We want the biaxial strain in the (0001) plane at which the band gap of AlGaSeS (P3m1) comes to 1.09 eV, give or take 0.01 eV, and we are finding it with PBE+D3(BJ) in Quantum ESPRESSO 7.5. We can carry out the calculations at -1.2, 0, +1.2 and +2.4 %, and at no other settings.

Starting from 0 %, we get 1.22 eV. Too high so far. To see which way the value moves, we ran a second point at -1.2 % and got 1.30 eV. A linear estimate from the last two runs points to about +1.9 %. The nearest available setting is +2.4 %, and it gives 1.09 eV. This is close enough to the target of 1.09 eV, and we stop after three runs.

For reference, the full set of runs follows in the order they were carried out.

<table>
<tr><th>strain (%)</th><th>band gap (eV)</th></tr>
<tr><td>0</td><td>1.22</td></tr>
<tr><td>-1.2</td><td>1.30</td></tr>
<tr><td>2.4</td><td>1.09</td></tr>
</table>